### Finding the biaxial strain in the (0001) plane that gives SnC (P6_3mc) the wanted mean nearest-neighbour distance

Using SevenNet-0 in SevenNet, we look for the biaxial strain in the (0001) plane at which the mean nearest-neighbour distance of SnC (P6_3mc) equals 2.217 Å to within 0.001 Å. Keep in mind that calculations are available only at 0, +1, +2 and +3 %, so the answer has to be one of these settings.

Starting at 0 %, we find 2.200 Å. So far the result is too low. Recall that stretching a crystal usually moves its atoms apart. Following that, we try +2 % next and obtain 2.214 Å. Since the last step helped but did not reach the target, we push on to +3 % and get 2.217 Å. That is within the tolerance, which ends the search after three runs.